Target: a density of 13.56 g/cm³ for Nb2W2Mo (C2/m), within 0.01 g/cm³. Variable: biaxial strain in the (001) plane. Method: PET-OMAD-S in UPET 0.3.1. The settings at which a run can be performed are -3, -2, -1 and 0 %, and no intermediate values are available.

Starting point: 0 %, with a result of 13.26 g/cm³. The current value is too low. Since stretching a crystal usually lowers its density, the next run moves to -2 %, which gives 13.46 g/cm³. The last two runs define a straight line that meets the target at about -3.0 %. At -3 %, the nearest setting available, the result is 13.55 g/cm³. This is within the tolerance of the target, and the search stops after three runs.